Calculations (PBE+D3(BJ), GPAW 26.7.0) are used to find at which strain along [11-20] under uniaxial stress the effective hole mass of W3MoSe6S2 (P3m1) equals 0.962 mₑ, to within 0.010 mₑ. Only the settings -2.4, -1.2, 0, +1.2 and +2.4 % are available for calculation.

Starting at 0 %, a value of 1.007 mₑ is found. This is too high. The direction is not known from one run, so a second run is made at -1.2 %. It gives 1.064 mₑ. A straight line through the last two runs reaches the target at about +0.9 %. The nearest available setting, +1.2 %, gives 0.956 mₑ. The result lies within the tolerance of the target, so the search was ended after three runs.

The table below lists each run described above, in the sequence in which it was made.

| strain (%) | hole mass (mₑ) |
|---|---|
| 0 | 1.007 |
| -1.2 | 1.064 |
| 1.2 | 0.956 |